The task is to find the biaxial strain in the (0001) plane at which the volume per atom of ReWSe2S2 (P-6m2) reaches 18.84 Å³, within 0.02 Å³. We answer this with rev-vdW-DF2 calculations in VASP 6.6.1. The workflow can run calculations only at 0, +0.75, +1.5 and +2.25 %.

The search begins with a run at +0.75 %, which gives 18.99 Å³.

So far the result is too high, and stretching a crystal usually gives it more volume. The search therefore moves to 0 %, on the side that corrects this, and obtains 18.83 Å³.

This meets the target within the tolerance, and the search is complete after two runs.